The aim is to find the biaxial strain in the (100) plane at which TiCo2Ni (P4/mmm) has a Fermi velocity of 2.30 ×10⁵ m/s, within 0.01 ×10⁵ m/s. The runs were made with PBEsol in FLEUR MaX-R8.1. Only the settings -1.6, -0.8, 0, +0.8 and +1.6 % are available for runs.

A first run is made at −0.8 %. It gives 2.33 ×10⁵ m/s. With the result too high and only one point so far, a second run at +0.8 % is needed. It yields 2.40 ×10⁵ m/s. The last two results, joined by a straight line, reach the target at about −1.49 %. A run at −1.6 %, the nearest setting, gives 2.30 ×10⁵ m/s. Since this falls within the tolerance, the search is complete after three runs.